The aim is to find the strain along [100] under uniaxial stress at which Zr2HfSiO8 (C2/m) has a minimum direct gap of 2.628 eV (within 0.009 eV), using PBEsol calculations carried out with SIESTA. At -3, -2, -1 and 0 %, and at no other setting, runs could be performed.

The first run, at -2 %, gives 2.573 eV.

This is below the target, and since a single run does not show which direction to take, a second run follows at -3 %, giving 2.633 eV.

That is close enough to 2.628 eV, and the search concludes after two runs.

Exactly 2.628 eV would correspond to about -2.92 %, as interpolation between the runs shows.